## Target Young's modulus among crystals of space group Pm-3n

Which of 12 crystals of space group Pm-3n has a Young's modulus of 114 GPa, within 9 GPa? The Young's modulus is calculated with PET-OMat-S in UPET, one candidate at a time.

Known volumes per atom of the candidates, from earlier calculations:

<table>
<tr><th>candidate</th><th>volume per atom (Å³)</th></tr>
<tr><td>Mn3Ge</td><td>11.722</td></tr>
<tr><td>Cr3Si</td><td>11.495</td></tr>
<tr><td>Nb3Ir</td><td>17.334</td></tr>
<tr><td>AlMo3</td><td>15.254</td></tr>
<tr><td>Hf3Ge</td><td>20.105</td></tr>
<tr><td>TiMo3</td><td>16.031</td></tr>
<tr><td>Ti3Cu</td><td>15.548</td></tr>
<tr><td>CoMo3</td><td>14.493</td></tr>
<tr><td>Mo3Si</td><td>14.741</td></tr>
<tr><td>LiTa3</td><td>17.195</td></tr>
<tr><td>Mn3Ga</td><td>11.623</td></tr>
<tr><td>NbGe3</td><td>17.223</td></tr>
</table>

The choice is guided by earlier results for crystals of space group Pm-3n: a larger volume per atom mostly means a lower Young's modulus.

The first candidate is Mn3Ga, with a Young's modulus of 260 GPa. Too high. Next is TiMo3, whose volume per atom is larger (16.031 Å³). Result: 232 GPa. To come down, the search turns to a larger volume per atom: Hf3Ge (volume per atom 20.105 Å³) yields 116 GPa. The result meets 114 GPa within the tolerance, and this crystal is the one looked for.